Calculations with LDA in VASP, made one candidate at a time, are used to find which of 9 crystals of space group Pmc2_1 that contain platinum reaches a mean nearest-neighbour distance of 2.6593 Å, within 0.0080 Å. The candidates and their known values of mean atomic mass are these:

```
candidate,mean atomic mass (u)
NiPtSi2,77.5
PdPtSi2,89.4
TaPt2Si3,109.2
Pt2MoSi3,95.1
Ni3PtGe4,82.7
ZrPt2Si3,94.3
VPt2Si3,87.6
Ta3NbPt2,171.0
NbAl3Pt2,94.0
```

The choice is guided by what earlier results show for crystals of space group Pmc2_1 that contain platinum: those with a higher mean atomic mass mostly also have a larger mean nearest-neighbour distance.

We start with TaPt2Si3, which gives 2.4450 Å. To bring the value up, the next choice has a higher mean atomic mass: Ta3NbPt2, at 171.0 u, giving 2.6560 Å. This crystal is the one the search set out to find.